Among 9 crystals that contain lutetium, one with a minimum direct gap of 3.8 eV, within 0.1 eV, was sought. Candidates were calculated one after another with AM05 in VASP 6.6.1. Before these calculations, the structures were relaxed with PBE. For all candidates, the mean atomic mass was known beforehand:

| candidate | structure | mean atomic mass (u) |
|---|---|---|
| LuYAl2O6 | P-3m1 | 41 |
| Lu4NbAlO10 | Cc | 61 |
| Lu2Si3N4O3 | P-42_1m | 45 |
| LuYSc2O6 | P4/mmm | 45 |
| LuGaO3 | Imm2 | 59 |
| LuInO3 | C2/m | 68 |
| LuYAl2O6 | Imm2 | 41 |
| LuInO3 | Pnma | 68 |
| LuInO3 | P6_3/mmc | 68 |

The choice of candidates followed a trend seen in earlier results for crystals that contain lutetium: where the mean atomic mass was higher, the minimum direct gap was mostly smaller.

First, LuInO3 (C2/m) was calculated. Its minimum direct gap came out as 2.6 eV. Too low. A lower mean atomic mass was sought, and Lu2Si3N4O3, at 45 u, gave 3.3 eV. Since the value fell short of the target, LuYAl2O6 (P-3m1) was chosen for its lower mean atomic mass of 41 u. Its result was 3.8 eV. With this result inside the tolerance, the crystal was identified and no further candidates were examined. The search used three runs.